Searching crystals that contain tin for a wanted bulk modulus

Task: which of 13 crystals that contain tin has a bulk modulus of 69.0 GPa, within 6.0 GPa? We calculate the bulk modulus with MACE-MPA-0 in MACE, one candidate at a time.

We already know the formation energy of every candidate from earlier calculations:

| candidate | structure | formation energy (eV/atom) |
|---|---|---|
| Ge2SnPb | R3m | 0.14 |
| SrTi2SnO6 | P4/mmm | -2.82 |
| ZrHf2SnO8 | R3m | -3.09 |
| CuRu2Sn | Heusler | 0.09 |
| SiSnSe4 | I-4 | -0.39 |
| MgGa2SnN4 | Pm | -0.42 |
| In3Pd8Sn | P-6m2 | -0.50 |
| ZrSnC2 | P-4m2 | 0.43 |
| Ba10Al10InSn | Pmm2 | -0.32 |
| Sn4SeSO6 | R3m | -1.27 |
| GeSn3O8 | C2/m | -1.79 |
| CuAu3Sn4 | C2/m | -0.15 |
| Mg4SiSnO8 | I-4 | -2.58 |

Among crystals that contain tin, the bulk modulus is mostly lower where the formation energy is higher. This is known from earlier results. We choose candidates with it in mind.

1. The first candidate is SiSnSe4. The calculation gives 15.0 GPa.
2. This falls short. We try Sn4SeSO6, with a lower formation energy of -1.27 eV/atom. It gives 70.4 GPa.

This is the crystal we were looking for.